We have 12 crystals that contain oxygen. We want one with a maximum zone-centre phonon frequency without LO shift of 558.92 cm⁻¹, give or take 20.00 cm⁻¹. Each candidate is calculated in turn, using revTPSS in VASP. From earlier calculations, we have the following values of mean nearest-neighbour distance.

<table>
<tr><th>candidate</th><th>mean nearest-neighbour distance (Å)</th></tr>
<tr><td>BaSnO3 (cubic perovskite)</td><td>2.25</td></tr>
<tr><td>Ba2ZrPbO6 (Fm-3m)</td><td>2.28</td></tr>
<tr><td>HfO2 (P4_2/nmc)</td><td>2.07</td></tr>
<tr><td>BaO (rock salt)</td><td>2.79</td></tr>
<tr><td>CdO (rock salt)</td><td>2.37</td></tr>
<tr><td>PbTiO3 (cubic perovskite)</td><td>2.14</td></tr>
<tr><td>SrTiO3 (cubic perovskite)</td><td>2.13</td></tr>
<tr><td>MgO (rock salt)</td><td>2.11</td></tr>
<tr><td>BaPbO3 (cubic perovskite)</td><td>2.34</td></tr>
<tr><td>SnSiO4 (Cmmm)</td><td>1.84</td></tr>
<tr><td>WO3 (ReO3 type)</td><td>1.91</td></tr>
<tr><td>CaO (rock salt)</td><td>2.41</td></tr>
</table>

Among crystals that contain oxygen, a larger mean nearest-neighbour distance mostly goes with a lower maximum zone-centre phonon frequency without LO shift. This guides our choice.

We start with CdO. The result is 272.39 cm⁻¹. With the result below the target, the search moved to HfO2, whose mean nearest-neighbour distance is smaller at 2.07 Å, and obtained 666.95 cm⁻¹. Fit a straight line to the last two points. The target falls at a mean nearest-neighbour distance of roughly 2.15 Å. We pick PbTiO3 (2.14 Å), the nearest one left. We get 533.59 cm⁻¹. A linear estimate from the last two results points to a mean nearest-neighbour distance near 2.13 Å. The closest remaining candidate is SrTiO3, with 2.13 Å. Its result is 557.81 cm⁻¹. This crystal meets the target, 558.92 cm⁻¹, and we stop after four runs.